## Searching crystals that contain chlorine for a wanted band gap

This entry records a search among 8 crystals that contain chlorine for a band gap of 1.41 eV, within 0.10 eV. I run PBE+D3(BJ) in the unnamed plane-wave code for one candidate at a time.

From earlier calculations I already have the formation energy for every candidate, listed below.

```
candidate,structure,formation energy (eV/atom)
NaInCl4,P3m1,-1.169
Zr2CdHgP3Cl3,Cm,-0.722
Cd2AsCl,R3m,-0.341
Zr2Cd2P3Cl3,C2/m,-0.798
ZnCd3Br2Cl6,P3m1,-1.154
ScTaP2Cl2,P2/m,-0.782
VAsCl,Amm2,-0.492
CdCl2,CdI2 type,-1.210
```

For crystals that contain chlorine, earlier results suggest that the band gap is mostly smaller when the formation energy is higher. I pick the next candidate with this in mind. For CdCl2, the first candidate, I get 3.55 eV. To bring the value down I go to a higher formation energy: Zr2CdHgP3Cl3 at -0.722 eV/atom gives 0.46 eV. Going by a straight line through the last two results, the target lies near a formation energy of -0.872 eV/atom. The closest remaining candidate is Zr2Cd2P3Cl3, at -0.798 eV/atom, which gives 0.80 eV. That is too low, so I take a crystal with a lower formation energy: ZnCd3Br2Cl6, with -1.154 eV/atom. It gives 2.87 eV. I made four runs in total and stop here. The formation energy of the wanted crystal should lie between -1.154 eV/atom and -0.798 eV/atom, according to the results and the guiding rule, yet no candidate left to try falls between those values. The closest I came was 0.80 eV, for Zr2Cd2P3Cl3.